We want the in-plane stress of FeCo3S8 (R-3) at −4.9 GPa, within 0.5 GPa, and need the biaxial strain in the (0001) plane that gets us there. Method: PBE, program: Quantum ESPRESSO 7.5. The available settings are limited to -2, -1, +1 and +2 %, and the answer must be sought among these.

Run 1 at −1 % gives −2.5 GPa.

−2 % is the next setting to try, since the current value is too high and more stretching needs more tensile stress. It comes out at −5.2 GPa. This falls within the tolerance of the target, and the search ends after two runs.